The question is at which thickness of a film with (0001) faces the density of states near the Fermi level of Ti4Al3 (P6_3/m) comes to 1.121 states/eV per atom to within 0.030 states/eV per atom. It is answered by calculations with PBEsol in SIESTA. Before these calculations, all structures were relaxed with r2SCAN. The available settings are limited to 4.5, 6.7, 9 and 11.2 Å, and each run uses one of these.

Starting at 4.5 Å, the calculation yields 1.651 states/eV per atom. The first run used an end setting of the range and its result was too high, so only settings on one side remain. The next is 6.7 Å, which gives 1.249 states/eV per atom.

The step went in the right direction but not far enough, so the next run is at 11.2 Å, further on. It gives 1.022 states/eV per atom. Between 6.7 Å and 11.2 Å the result passes the target. The intermediate setting 9 Å gives 1.131 states/eV per atom. This meets the target of 1.121 states/eV per atom: at 9 Å the result is 1.131 states/eV per atom, after four runs in all.